A maximum gap near the Fermi level of 1.97 eV, within 0.07 eV, is looked for among 9 aluminium-doped crystals. Candidates are calculated singly with r2SCAN in VASP. From earlier calculations, the following values of distance to the site's neighbours are available for the candidates:

| candidate | crystal structure | defect | mean distance to neighbours (Å) |
|---|---|---|---|
| NaH | rock salt | Al-doped, cell of 32 atoms | 2.51 |
| SiGe7 | R3m | Al-doped, cell of 32 atoms | 2.44 |
| Cd4Te2SeS | R3m | Al-doped, cell of 32 atoms | 2.53 |
| HgZnTe2 | P6_3mc | Al-doped, cell of 32 atoms | 2.69 |
| CdZnS2 | P3m1 | Al-doped, cell of 36 atoms | 2.31 |
| Mg3ZnO4 | Pm-3m | Al-doped, cell of 32 atoms | 1.94 |
| Ru4Si3Ge | R3 | Al-doped, cell of 32 atoms | 2.72 |
| Si2Ge | P3m1 | Al-doped, cell of 24 atoms | 2.43 |
| ZnCd3S4 | P-43m | Al-doped, cell of 32 atoms | 2.29 |

Earlier results for aluminium-doped crystals show that those with a larger distance to the site's neighbours mostly have a smaller maximum gap near the Fermi level. This was used to guide the choice of candidates.

The first candidate is Al-doped HgZnTe2, for which 0.30 eV is obtained.

Too low a value is found, so the search moves to a smaller distance to the site's neighbours. For Al-doped ZnCd3S4, with 2.29 Å, 1.74 eV is obtained.

The value lies below the target, and a candidate with a smaller distance to the site's neighbours is taken: Al-doped Mg3ZnO4 (1.94 Å), which gives 2.70 eV.

Search outcome: no match. According to the guiding rule and the values computed so far, the wanted crystal should have a distance to the site's neighbours in the range 1.94 Å to 2.29 Å. No candidate left untested falls within this range. The closest value, 1.74 eV, was given by Al-doped ZnCd3S4.